This section determines, by PBEsol calculations in GPAW 26.7.0, the biaxial strain in the (001) plane that brings the mean nearest-neighbour distance of Ba2TaIrO6 (P4/mmm) to 2.1595 Å within 0.0020 Å. Only the settings 0, +1.5, +3 and +4.5 % can be computed.

The search begins at 0 %, where the value obtained is 2.1553 Å.

It is known that stretching a crystal usually moves its atoms apart. With the present value too low, the next run uses +3 % and gives 2.1774 Å.

The results at 0 % and +3 % lie on either side of the target. A run at +1.5 %, between them, gives 2.1661 Å.

No available setting meets the tolerance. The target 2.1595 Å lies between the results for 0 % and +1.5 %, which are neighbouring settings, but neither result is close enough. The closer of the two is 0 %, with 2.1553 Å. Linear interpolation between the two results reaches the target at about +0.6 %.